### Screening crystals with the Heusler structure that contain silver for a target formation energy

Calculations with LDA in GPAW are run on 10 crystals with the Heusler structure that contain silver in turn. The aim is a formation energy of −0.3978 eV/atom. The tolerance is 0.0100 eV/atom. Each candidate has a volume per atom from earlier calculations. These values are collected in the following table.

| candidate | volume per atom (Å³) |
|---|---|
| Ni2AgSn | 13.61 |
| Cd2AgAu | 17.46 |
| ScInAg2 | 17.90 |
| Ag2PdSn | 16.76 |
| Li2AgPd | 13.09 |
| Ca2AgAu | 22.27 |
| YAg2Sn | 19.88 |
| NbCo2Ag | 12.85 |
| Al2NiAg | 13.34 |
| ScGaAg2 | 16.50 |

For crystals with the Heusler structure that contain silver, earlier results show a trend. Where the volume per atom is larger, the formation energy is mostly lower. The choice of candidates follows this trend.

ScGaAg2 is calculated first. It gives −0.3748 eV/atom.

The value exceeds the target. A crystal with a larger volume per atom is chosen next: Ag2PdSn, at 16.76 Å³. It gives −0.0981 eV/atom.

For Ag2PdSn, the value went the wrong way. The volume per atom alone does not determine the result. The search goes on. Since the value is too high, the next crystal needs a larger volume per atom. Ca2AgAu has a volume per atom of 22.27 Å³. Its calculated value is −0.5747 eV/atom.

A linear estimate from the last two results points to a volume per atom of about 20.22 Å³. The closest remaining candidate is YAg2Sn, with 19.88 Å³. Its result is −0.4417 eV/atom.

The result lies below the target. The search moves to a smaller volume per atom. The next candidate is ScInAg2, with 17.90 Å³. It yields −0.4007 eV/atom.

The sought crystal has been found. No further candidates are checked.